**Tuning the density of TaNbCr4 (F-43m) by biaxial strain in the (001) plane**

The aim is to find the biaxial strain in the (001) plane at which the density of TaNbCr4 (F-43m) reaches 9.654 g/cm³, within 0.010 g/cm³. This is determined by a series of SevenNet-l3i5 calculations in SevenNet. Within this study, a crystal can be evaluated at -2, -1, 0, +1 and +2 % only.

The first run, at 0 %, gives 9.538 g/cm³. So far the value is too low. It is known that stretching a crystal usually lowers its density. The search therefore moves to -1 %, and the result is 9.599 g/cm³. The last two results, joined by a straight line, point to about -1.9 %. Calculation at the nearest available setting, -2 %, returns 9.660 g/cm³. This is within the tolerance around the target, and no further runs are needed. The search required three runs in total.